To find which of 14 crystals that contain zinc reaches a band gap of 2.465 eV (within 0.100 eV), candidates were run one by one with r2SCAN in VASP. From earlier calculations, the mean nearest-neighbour distance of each candidate is:

| candidate | mean nearest-neighbour distance (Å) |
|---|---|
| Zn2SiSnN4 (Pc) | 1.857 |
| Zn3Cd2SeS4 (Cm) | 2.388 |
| CaZn2N2 (P-3m1) | 2.170 |
| MgZn3C4N8 (R-3m) | 1.465 |
| ZnAg2SiSO3 (Pc) | 1.936 |
| ZnAl2In2CdO8 (Imm2) | 1.982 |
| ZnHgSb (P4/nmm) | 2.900 |
| ZnCd2Br4F2 (I4/mmm) | 2.335 |
| Zn2SnO4 (Pbam) | 1.957 |
| Zn3CdTe4 (Pm-3m) | 2.916 |
| Na2TiZnSe3S (Cm) | 2.500 |
| Zn2PCl (P3m1) | 2.331 |
| CsLiZnF4 (P4/mmm) | 2.164 |
| CaZn2As2 (P-3m1) | 2.614 |

Among crystals that contain zinc, a larger mean nearest-neighbour distance has mostly gone with a smaller band gap in earlier results, and the search uses this as a guide.

First up is Zn3Cd2SeS4, at 1.862 eV.

The value is below target. A smaller mean nearest-neighbour distance should help, so CaZn2N2 (mean nearest-neighbour distance 2.170 Å) was run next and gives 1.133 eV.

The result for CaZn2N2 moved away from the target, against the rule of thumb, so mean nearest-neighbour distance is not all that counts. The search continues. Next, Zn2SiSnN4, picked for its smaller mean nearest-neighbour distance of 1.857 Å because the last value was too low. It returns 1.990 eV.

With the result too low, the search moves to MgZn3C4N8, whose mean nearest-neighbour distance is 1.465 Å, a smaller value. It yields 2.437 eV.

Since this crystal fits, the search stops after four runs.